Question: at which biaxial strain in the (001) plane does the maximum zone-centre phonon frequency without LO shift of ZrO2 (Pca2_1) reach 707 cm⁻¹, within 1 cm⁻¹? Calculations with PET-OMAD-S in UPET are used to find out. Runs can be done only at -1, -0.5, 0, +0.5 and +1 %.

The first setting tried is 0 %, which gives 699 cm⁻¹.

Since the value is too low and the trend is unknown, a test run follows at -0.5 %: 707 cm⁻¹.

That is within the tolerance of the target, so the search stops here.